For HfV2H4 (I4_1/a), the question is which biaxial strain in the (001) plane yields a volume per atom of 8.11 Å³ within 0.01 Å³. Calculations with PET-OMat-S, carried out in UPET, provide the answer. Calculations are available only at the following settings: -1.5, -1, -0.5 and 0 %.

Starting at 0 %, the result is 8.19 Å³. The current value is too high, and the physics offers a clear guide here: stretching a crystal usually gives it more volume. Following this, the search turns to −0.5 %, where the value is 8.15 Å³.

From a linear estimate based on the last two runs, the target should lie near −1.00 %. A run at the nearest available setting, −1 %, gives 8.11 Å³. That result is close enough to the target, so no further runs are needed. In total the search took three runs.